Adjusting biaxial strain in the (001) plane to reach a chosen volume per atom in Zr2HfTiO8 (I-42m)

Goal: a volume per atom of 11.054 Å³ (within 0.020 Å³) for Zr2HfTiO8 (I-42m), to be reached by adjusting the biaxial strain in the (001) plane. All runs used PBEsol in VASP. Settings available for the runs: 0, +0.75, +1.5 and +2.25 %. Nothing in between could be run.

Started at 0 %. Result: 10.829 Å³.

So far the result was too low. It is known that stretching a crystal usually gives it more volume. On that basis +1.5 % was chosen next. It gave 11.060 Å³.

The result lay within the tolerance, so the search stopped there.